### TiTaNb2C4 (P2/m): strain along [010] under uniaxial stress required for a target minimum optical phonon frequency

The question is at which strain along [010] under uniaxial stress the minimum optical phonon frequency of TiTaNb2C4 (P2/m) reaches 105.75 cm⁻¹, within 0.50 cm⁻¹. Calculations with PET-MAD-S 1.6 in UPET answer it. Runs could be performed at 0, +1.2, +2.4 and +3.6 % and at no other settings.

The first run, at +2.4 %, gives 99.27 cm⁻¹.

Since the value is too low and one run leaves the direction open, the next run is at +3.6 %, giving 96.45 cm⁻¹.

A straight line through the last two runs reaches the target at about −0.4 %. The nearest available setting, 0 %, gives 105.60 cm⁻¹.

This is close enough to the target, and three runs suffice.